The task is to find out at which biaxial strain in the (001) plane the density of AlAs (zinc blende) equals 3.61 g/cm³, within 0.01 g/cm³, using calculations with r2SCAN in GPAW 26.7.0. Only the settings 0, +0.75, +1.5 and +2.25 % can be used for the runs, so we have to pick from this list.

The first run, at 0 %, gives 3.69 g/cm³. The value so far is too high. Since stretching a crystal usually lowers its density, the next run uses +1.5 %, and it gives 3.63 g/cm³. A linear estimate based on the last two runs points to about +2.00 %. At +2.25 %, the nearest available setting, the result is 3.61 g/cm³. That is close enough to the target of 3.61 g/cm³, so the search stops here after three runs.